The target is an elastic constant C12 of 206.83 GPa for ZrCo2Si2 (I4/mmm), within 4.00 GPa. The setting to vary is the pressure. Each run uses PET-OMAD-S in UPET 0.3.1. We can run the calculation at 0, 5, 10, 15 and 20 GPa only.

The first run is at 0 GPa. It gives 127.08 GPa. The first run sat at an end of the range. Its value was too low. So only the settings on one side are left. We try 5 GPa next and get 148.41 GPa. A straight line through the last two runs reaches the target at about 18.7 GPa. The nearest available setting is 20 GPa. It gives 208.25 GPa. The result is close enough to 206.83 GPa. The search ends after three runs.